### Screening crystals that contain chlorine for a target density of states near the Fermi level

Which of 13 crystals that contain chlorine has a density of states near the Fermi level of 0.182 states/eV per atom, to within 0.030 states/eV per atom? We calculate the density of states near the Fermi level for one candidate at a time, using r2SCAN in VASP 6.6.1. A separate method, PBE, was used to relax the crystal structures before these calculations were run.

We can make use of the mean atomic mass, which is known for every candidate and given in this table.

| candidate | structure | mean atomic mass (u) |
|---|---|---|
| MgNiPCl | I-4m2 | 37.4 |
| Zr2NCl | P-6m2 | 58.0 |
| In2PCl | R-3m | 74.0 |
| K2WCl2F4 | P4/mmm | 45.4 |
| V4HCl | P-1 | 40.0 |
| Li2Ta2P3Cl3 | Amm2 | 57.5 |
| Ga2PCl | R-3m | 51.5 |
| Hg2SbCl | R3m | 139.6 |
| SmY2ClO4 | P4/mmm | 53.5 |
| K2OsBrCl5 | I4mm | 58.4 |
| Cs2TiWCl6 | P-3m1 | 71.0 |
| KGeAsCl2 | P-6m2 | 51.5 |
| Ti2NCl | P-6m2 | 36.3 |

We can use earlier results for crystals that contain chlorine here: those with a higher mean atomic mass mostly have a lower density of states near the Fermi level, so this guides the choice.

We begin with Zr2NCl, which gives a density of states near the Fermi level of 0.342 states/eV per atom. Since the value is too high, we look for a higher mean atomic mass. In2PCl has 74.0 u, and its result is 0.351 states/eV per atom. With In2PCl, we have moved away from the target despite the rule of thumb. The mean atomic mass alone does not decide the result, and we carry on searching. We are above the target, so we go to Hg2SbCl, whose mean atomic mass is higher at 139.6 u. This gives 0.173 states/eV per atom. We have found it: Hg2SbCl gives 0.173 states/eV per atom after three runs.